Carbon interstitials: identification of a crystal with a target defect formation energy

Which of 12 carbon interstitials has a defect formation energy of 1.1 eV within 0.2 eV? Candidates are calculated one after the other with MACE-MPA-0 in MACE 0.3.16.

Values of maximum shift of a host atom for each candidate, from earlier calculations, are listed below.

```
candidate    crystal structure                                                                      defect  max. shift of a host atom (Å)
Zr3C2                     R-3c                                            C interstitial, cell of 31 atoms                            0.1
NiPdP                    P-62m                                            C interstitial, cell of 28 atoms                            0.6
Al6Co3NiRu2               Pmmm                                            C interstitial, cell of 25 atoms                            0.4
HfTi3Be4Si4               P2/m                                            C interstitial, cell of 25 atoms                            0.3
ZrN                  rock salt                                            C interstitial, cell of 33 atoms                            1.2
TaSiC2                    P3m1                                            C interstitial, cell of 37 atoms                            0.3
Mg                         fcc                                            C interstitial, cell of 28 atoms                            0.0
LaAlGe                   P-6m2                                            C interstitial, cell of 25 atoms                            0.2
Y2BiO2                  I4/mmm  C interstitial, −0.75% biaxial strain in the (001) plane, cell of 26 atoms                            0.4
Ni3PtSi4                    Pm                                            C interstitial, cell of 33 atoms                            0.2
Nb10Si6C                 P-31m                                            C interstitial, cell of 35 atoms                            0.1
Os                         hcp                                            C interstitial, cell of 37 atoms                            0.1
```

In earlier results for carbon interstitials, maximum shift of a host atom and defect formation energy mostly increase together. Candidates are chosen accordingly.

The C interstitial in Nb10Si6C is calculated first and gives -0.9 eV.

The result falls short of the target. The next candidate has a larger maximum shift of a host atom: the C interstitial in Al6Co3NiRu2 (0.4 Å), which gives 2.4 eV.

Since the value is above the target, the C interstitial in LaAlGe is chosen next for its smaller maximum shift of a host atom of 0.2 Å. It yields 0.5 eV.

Below target. Next is the C interstitial in HfTi3Be4Si4, with a larger maximum shift of a host atom (0.3 Å). Result: 1.0 eV.

The result matches the target, which identifies this crystal as the one sought and ends the search.